Which of the 12 crystals that contain sulfur reaches a minimum direct gap of 0.414 eV, within 0.100 eV? To answer this, SCAN calculations in GPAW are run for one candidate at a time. Each candidate's mean atomic mass, known beforehand, appears in the table below.

| candidate | structure | mean atomic mass (u) |
|---|---|---|
| ZrSO | half-Heusler | 46 |
| MgPb2SeS2 | I4/mmm | 97 |
| Pb2SeS | P4/mmm | 131 |
| ZnS | wurtzite | 49 |
| Zr2Si2SO7 | Cm | 32 |
| CuAsS2 | P3m1 | 51 |
| KGaS2 | I-42d | 43 |
| Hf2Si2SO7 | Cm | 46 |
| ZnBeS2 | P-4m2 | 35 |
| CdS | zinc blende | 72 |
| Ca2SeS | P4/mmm | 48 |
| ScAgTeS | Pmm2 | 78 |

Guiding the choice is a trend seen in earlier results for crystals that contain sulfur, where a higher mean atomic mass mostly goes with a smaller minimum direct gap.

The first candidate is CuAsS2, with a minimum direct gap of 1.008 eV. The value lies above the target, so the search turns to a higher mean atomic mass and takes CdS, at 72 u. This gives 1.459 eV. Against the rule of thumb, CdS takes the result further from the target. The mean atomic mass alone does not decide, and the search goes on. With the result too high, MgPb2SeS2 is chosen for its higher mean atomic mass of 97 u. It yields 1.471 eV. With MgPb2SeS2, the result moves away from the target, so the mean atomic mass cannot be all that matters. The search proceeds. Since the result is above the target, the next candidate has a higher mean atomic mass. The choice is Pb2SeS (131 u), which gives 0.444 eV. Here the search stops, since this crystal meets the target within the tolerance.